## Finding a target effective electron mass among crystals of space group Pmm2

To find a crystal with an effective electron mass of 0.629 mₑ, within 0.060 mₑ, candidates from a set of 12 crystals of space group Pmm2 are calculated one by one. The calculations use PBEsol in SIESTA. Previous calculations provide the minimum direct gap of each candidate. They are summarised in the table below.

\begin{tabular}{lr}
\hline
candidate & minimum direct gap (eV) \\
\hline
Zn4PTe2Br & 0.90 \\
SrZr2SnO6 & 3.06 \\
TaSn2BiO6 & 1.63 \\
NaZr2BiO6 & 3.29 \\
Ba2ScTaO6 & 1.26 \\
Ga8SbAs6P & 0.44 \\
Ba2ScNbO6 & 1.02 \\
BaSn2PbO6 & 1.19 \\
ScTaPb2O6 & 2.52 \\
Ba2LaNbO6 & 2.57 \\
Ca2TaBiO6 & 1.95 \\
Sc7GaN8 & 2.31 \\
\hline
\end{tabular}

Within crystals of space group Pmm2, previous results show a link between the two properties: a larger minimum direct gap mostly means a larger effective electron mass. The next candidate is chosen with this in mind.

1. Ba2LaNbO6 is calculated first, with a result of 1.470 mₑ.
2. Too high, so the next choice is Ba2ScTaO6, whose minimum direct gap is smaller (1.26 eV). The result is 0.470 mₑ.
3. A linear estimate from the last two results places the target near a minimum direct gap of 1.47 eV. The closest remaining candidate is TaSn2BiO6, at 1.63 eV. It gives 0.591 mₑ.

The search stops here, since this crystal is the one that was looked for.